For HgTe (P3_221) we set out to find the biaxial strain in the (0001) plane at which its minimum direct gap reaches 0.85 eV, within 0.01 eV, by calculation with PBE in VASP. The set of settings we were able to run comprises -2, -1, 0, +1 and +2 % and nothing else.

A first run at 0 % yielded 0.79 eV. The result lay too low. To learn which way to move, we ran a second calculation at -1 %, giving 0.75 eV. The last step went the wrong way, so we moved to the other side, to +1 %, which gave 0.82 eV. Following a straight line through the previous two results, we expected to meet the target at about +1.9 %. The closest available setting, +2 %, gave 0.87 eV. The settings +1 % and +2 % are neighbours, and the target of 0.85 eV lies between their results, yet both miss it by more than the tolerance allows. The closest result came from +2 %, at 0.87 eV, and a linear interpolation suggests the target would be reached at about +1.6 %.